We search for the biaxial strain in its plane that brings the minimum direct gap of Pt2Se3S (single layer) to 1.61 eV within 0.03 eV, using r2SCAN in GPAW. Before these runs, PBE relaxes each crystal structure. We can run calculations only at 0, +1.2, +2.4 and +4.8 %.

At 0 %, the first run yields 1.71 eV. The search opens at the extreme end of the range, and the result there is too high. That leaves settings on one side only. We run +1.2 % next and obtain 1.59 eV. The result lies within the tolerance, which ends the search after two runs. Interpolating between the runs, exactly 1.61 eV would occur at about +1.00 %.